# Finding the biaxial strain in the (001) plane at which MgZrO3 (Cm) reaches a given minimum direct gap

Using r2SCAN in VASP, we search for the biaxial strain in the (001) plane at which the minimum direct gap of MgZrO3 (Cm) lies within 0.01 eV of 3.51 eV. The setting cannot be varied freely here, because results can be obtained at -3.6, -2.4, -1.2 and 0 % and at no other values.

At 0 %, the starting point, the result is 3.55 eV. The value from the first run, made at an extreme setting, is too high. Because no setting lies further out on that side, the search must turn toward the others, and the next run, with −2.4 %, gives 3.43 eV. A linear estimate from the last two points puts the target at roughly −0.8 %, so the next run is at −1.2 %, the nearest setting we can use. It yields 3.51 eV. The result is within the tolerance of the target, so we stop here, having made three runs.